### Setting the pressure for a target lattice parameter a in PtMo3 (Pm-3n)

Which pressure brings the lattice parameter a of PtMo3 (Pm-3n) to 4.864 Å, give or take 0.005 Å? Runs with HSE06 in VASP settle it. The available runs cover 0, 5, 10 and 20 GPa and nothing in between.

We start at 0 GPa and obtain 4.961 Å.

So far the result is too high, and pressure usually shortens the lattice parameters. That points the search toward 5 GPa, where the value becomes 4.934 Å.

Treating the change between the last two runs as linear, we expect the target near 18.0 GPa. The run at 20 GPa, the nearest available, gives 4.863 Å.

This lies close enough to the target to end the search.